Which pressure gives TaNbCo5Ru (Pmm2) a density of 11.68 g/cm³, to a tolerance of 0.02 g/cm³? Runs with PBEsol in VASP settle the question. Only the settings 0, 2.5, 5 and 7.5 GPa may be used for the runs.

The first calculation, at 0 GPa, yields 11.56 g/cm³.

The value so far is too low. Since pressure raises the density, the next setting is 5 GPa, which gives 11.77 g/cm³.

The straight line through the two most recent results meets the target at about 2.9 GPa. The nearest possible setting is 2.5 GPa, and it gives 11.67 g/cm³.

The setting 2.5 GPa gives 11.67 g/cm³, which meets the target. In all, three runs were needed.